Which biaxial strain in the (010) plane gives CoNiSiGe (P2_1/m) a strain normal to the plane of -1.62 %? The tolerance is 0.30 %. Runs with MACE-MPA-0 in MACE settle this. Runs are available only at the following settings: -2, -1, +1 and +2 %.

The search starts at +2 %. The value there is -3.22 %.

The value so far is too low. It is known that a crystal that is stretched in a plane usually gets thinner across it. The next setting is chosen on the side this points to. That setting is +1 %. It gives -1.61 %. This value counts as a match for the target of -1.62 %. The search ends here.